### Finding the shear strain between [001] and [110] that gives AlP (zinc blende) a chosen mean nearest-neighbour distance

Here is our question. At which shear strain between [001] and [110] does the mean nearest-neighbour distance of AlP (zinc blende) reach 2.360 Å, within 0.001 Å? We answer it with PBEsol calculations in VASP. Only the following settings can be chosen for a run: 0, +0.75, +1.5 and +2.25 %.

Let us start with 0 %. The result is 2.369 Å. The first run sat at one end of the range of settings, and its result came out too high. That leaves settings on one side only. The next run, at +0.75 %, gives 2.366 Å. A linear estimate from the last two runs points to about +2.25 %. We cannot use that exact value. The closest setting is +2.25 %, and it gives 2.360 Å. This value lies within the tolerance. The search ends after three runs.